## Finding the share of Br replaced by I that gives CsBr (CsCl type) a chosen band gap

For CsBr (CsCl type), we search for the share of Br replaced by I that brings the band gap to 4.44 eV, accepting any result within 0.03 eV. All runs use PBEsol in VASP 6.6.1. Runs are available at 0, 25, 50, 75 and 100 % and at no other settings.

We begin at 25 % and obtain 4.10 eV.
The result is too low, but a single run says nothing about which way to go. A second run at 75 % gives 3.85 eV.
Since the last step took us away from the target, the next setting is 0 %, on the other side. It gives 4.42 eV.
The result is close enough to the target of 4.44 eV, and no further runs are needed.